The question here is which pressure gives In5Sb2As2P (R3m) a mean nearest-neighbour distance of 2.691 Å, within 0.002 Å. I calculated it with PBE in Quantum ESPRESSO 7.5. I have 0, 0.5, 1 and 2 GPa to choose from when setting up runs, and nothing in between.

First run: 0 GPa, result 2.701 Å. The result so far is too high. Since pressure usually brings the atoms closer together, I moved to 0.5 GPa, which gives 2.692 Å. That is close enough to 2.691 Å, so I ended the search here.